### Which of the crystals of space group Fm-3c comes closest to a target density

Among 8 crystals of space group Fm-3c, which one reaches a density of 7.7 g/cm³, within 0.1 g/cm³? Candidates are calculated one by one with PBEsol in VASP 6.6.1.

For all candidates, the mean atomic mass is known beforehand:

```json
[
  {"candidate": "NaCd13", "mean atomic mass (u)": 106.0},
  {"candidate": "CsCd13", "mean atomic mass (u)": 113.9},
  {"candidate": "LiZn13", "mean atomic mass (u)": 61.2},
  {"candidate": "NaZn13", "mean atomic mass (u)": 62.4},
  {"candidate": "KZn13", "mean atomic mass (u)": 63.5},
  {"candidate": "KCd13", "mean atomic mass (u)": 107.2},
  {"candidate": "SrZn13", "mean atomic mass (u)": 67.0},
  {"candidate": "MgZn13", "mean atomic mass (u)": 62.4}
]
```

For crystals of space group Fm-3c, earlier results suggest that a higher mean atomic mass usually comes with a higher density, so the choice follows that trend. For NaZn13, the first candidate, the calculation gives 6.6 g/cm³. That is too low, so a crystal with a higher mean atomic mass comes next: NaCd13, whose mean atomic mass is 106.0 u. It gives 7.7 g/cm³. This one is within tolerance: NaCd13 at 7.7 g/cm³. That makes two runs in all.